### Locating the biaxial strain in the (001) plane at which K2Te (antifluorite) attains a required strain normal to the plane

At which biaxial strain in the (001) plane does the strain normal to the plane of K2Te (antifluorite) come to 1.61 % within 0.20 %? This was determined from a series of PBEsol calculations performed with GPAW 26.7.0. Runs are available at -2, -1, +1 and +2 % and at no other settings.

We began at +2 %, which yields -1.54 %. The current value is too low. As a crystal that is stretched in a plane usually gets thinner across it, the appropriate next setting is +1 %, and this yields -0.78 %. A linear estimate based on the last two points places the target near -2.1 %. We therefore ran at -2 %, the closest setting available, and obtained 1.64 %. This lies within the tolerance, and the search ends here.